The task is to find the strain along [001] under uniaxial stress at which the transverse strain of Ba2HfTiO6 (P4/mmm) reaches 0.17 %, within 0.03 %. PBEsol calculations in the unnamed code provide the answer. The setup permits calculations at -1.5, -0.75, +0.75 and +1.5 % and at no other settings.

A first calculation at +0.75 % returns −0.16 %. The current result is too low, and a crystal that is stretched in one direction usually shrinks across it. The search therefore tries −1.5 % next and obtains 0.35 %. The straight line through the two latest runs hits the target at about −0.71 %. We take −0.75 %, the nearest setting, and obtain 0.17 %. This is close enough to 0.17 % to meet the tolerance, so no further runs follow.